### The effective electron mass of crystals that contain potassium and how to select by it

Which of 8 crystals that contain potassium has an effective electron mass of 0.351 mₑ, to within 0.006 mₑ? We calculate the effective electron mass for one candidate at a time, using rSCAN in GPAW. Before these calculations, the structures were relaxed with PBEsol, a different method.

The band gap of every candidate is already known from earlier calculations, and the values are collected in the following table.

<table>
<tr><th>candidate</th><th>structure</th><th>band gap (eV)</th></tr>
<tr><td>KLi3I4</td><td>Pm-3m</td><td>4.43</td></tr>
<tr><td>K3LiI4</td><td>Pm-3m</td><td>4.11</td></tr>
<tr><td>K5CuSe3</td><td>P-62m</td><td>0.88</td></tr>
<tr><td>KLiTa2O6</td><td>R3</td><td>5.07</td></tr>
<tr><td>KPH2SO3</td><td>Cm</td><td>5.27</td></tr>
<tr><td>K5AgSe3</td><td>P-62m</td><td>1.41</td></tr>
<tr><td>K2CuAsCl6</td><td>Fm-3m</td><td>0.61</td></tr>
<tr><td>KSnP</td><td>P6_3mc</td><td>1.22</td></tr>
</table>

Among crystals that contain potassium, earlier results show that a larger band gap mostly goes with a larger effective electron mass. This trend helps us decide which candidate to try next.

We start with KPH2SO3, for which the calculation gives 0.453 mₑ.

Since the result is too high, we choose KLiTa2O6, whose band gap of 5.07 eV is smaller. The calculation gives 2.675 mₑ.

Contrary to our rule of thumb, KLiTa2O6 takes us further from the target. Clearly the band gap does not decide everything, and the search goes on. Since the result is too high, we choose K2CuAsCl6, whose band gap of 0.61 eV is smaller. The calculation gives 0.353 mₑ.

We have therefore found the crystal we were looking for, after three runs in total.